## A search of crystals with the zinc-blende structure for a prescribed maximum zone-centre phonon frequency without LO shift

The target is a maximum zone-centre phonon frequency without LO shift of 150.11 cm⁻¹, with a tolerance of 20.00 cm⁻¹, and the candidates are 9 crystals with the zinc-blende structure. Their maximum zone-centre phonon frequency without LO shift is calculated individually with rSCAN in VASP.

Earlier calculations provide the volume per atom for all candidates. These values are collected below.

```
candidate  volume per atom (Å³)
CdTe                     35.378
ZrC                      16.422
SnC                      16.059
InAs                     28.516
InSb                     35.307
ZnTe                     28.647
TiC                      13.098
InP                      25.655
InN                      15.599
```

For crystals with the zinc-blende structure, previous calculations indicate that the maximum zone-centre phonon frequency without LO shift is mostly lower where the volume per atom is larger. The candidates are selected on this basis.

For InSb, the first candidate, the calculation gives 172.71 cm⁻¹. Since the value is too high, the search moves to a larger volume per atom and takes CdTe (35.378 Å³), which yields 136.63 cm⁻¹. With this result the search among the crystals is complete, after two runs.